To find out which strain along [0001] under uniaxial stress gives BiFeO3 (R3c) a volume per atom of 12.180 Å³, within 0.020 Å³, we carry out a series of PBEsol calculations in VASP 6.6.1. Calculations are available only at the following settings: -2, -1, 0, +1 and +2 %.

The first run, at -2 %, gives 11.943 Å³. The value so far is too low. Since stretching a crystal usually gives it more volume, the next setting to try is -1 %, which gives 12.022 Å³. Drawing a straight line through the two most recent results, the target lies at roughly +1.0 %. At the nearest setting, +1 %, the result is 12.181 Å³. Since this agrees with 12.180 Å³ within the tolerance, the search is complete after three runs.